Using GFN1-xTB in tblite, we vary the strain along [100] under uniaxial stress for Si3Ge (P2/m) until its uniaxial stress comes to -0.665 GPa, within 0.100 GPa. Only the settings -1, -0.5, +0.5 and +1 % are available for runs.

At -1 %, the first result is -1.477 GPa. Our value is too low. It is known that more stretching needs more tensile stress. Following that, we try -0.5 % and obtain -0.734 GPa. This is within the tolerance, so the search ends here.